Determination of the strain along [1-100] under uniaxial stress that yields a target volume per atom in TaNbN2 (P-6m2)

The aim is to identify the strain along [1-100] under uniaxial stress for which TaNbN2 (P-6m2) exhibits a volume per atom of 10.929 Å³ within 0.020 Å³. The calculations employ WC as implemented in SIESTA 5.4.2. The set of settings at which runs were possible comprises 0, +1.2, +2.4 and +3.6 % and no others.

At 0 %, the first result is 10.748 Å³. The current value is too low. As stretching a crystal usually gives it more volume, the appropriate next setting is +1.2 %, for which the calculation returned 10.820 Å³. Moving further in the same direction, a run at +3.6 % is performed, giving 10.976 Å³. A linear estimate based on the last two runs places the target near +2.9 %. The closest available setting is +2.4 %, which yields 10.897 Å³. The search concludes without a suitable setting. Between the neighbouring settings +2.4 % and +3.6 % the result passes through the target of 10.929 Å³, yet neither value is within the tolerance. Of the two, +2.4 % comes closest, with 10.897 Å³, and a linear estimate places the target at roughly +2.9 %.